At which biaxial strain in the (10-10) plane does Al3Ga2SbAs4 (R3m) reach a volume per atom of 24.941 Å³, within 0.060 Å³? We settle this with PBE calculations done in VASP. Only the settings 0, +1.2, +2.4 and +3.6 % are available for runs.

The search begins at +1.2 %, with a result of 25.352 Å³. Our current value was too high. Physics helps here: stretching a crystal usually gives it more volume. That fixes the side of the next setting, 0 %, and the run there gave 24.929 Å³. The value is within the tolerance, and we stopped the search at this point, after two runs in total. An interpolation between the runs puts the exact value of 24.941 Å³ at about +0.03 %.